At what pressure does the change in volume per atom of Co3PdSi4 (R3) reach −2.497 %, to within 0.300 %? We answer this with calculations using PET-OMat-S in UPET 0.3.1. Calculations are possible at 4, 8, 12 and 16 GPa, but not at any setting in between.

The first calculation is made at 16 GPa and gives −6.495 %.

At the extreme setting the value is too low. With no setting further out to try, the search has to continue on the opposite side, and 8 GPa is the next candidate. Its result is −3.591 %.

A linear estimate from the last two runs puts the target at about 5.0 GPa. The nearest setting we can use is 4 GPa, giving −1.900 %.

Neither 4 GPa nor 8 GPa gives a result within the tolerance, even though the target of −2.497 % lies between them and they are adjacent settings. The closest result is that of 4 GPa, namely −1.900 %, and a linear estimate places the target at about 5.4 GPa.